For Mn3Ni3Sn2 (Pm), we look for the strain along [100] under uniaxial stress that brings the uniaxial stress to 2.23 GPa, within 0.20 GPa. The runs are done with PBE in VASP. Runs can only be done at -2.4, -1.2, +1.2 and +2.4 %. Nothing in between is available.

We start at +1.2 % and obtain 1.47 GPa. We know that more stretching needs more tensile stress. With the value so far too low, the next setting to try is +2.4 %. It gives 2.71 GPa. The search ends without a setting inside the tolerance. 2.23 GPa falls between the results for +1.2 % and +2.4 %. Closest: +2.4 %, with 2.71 GPa. Interpolating linearly between the two gives roughly +1.9 %.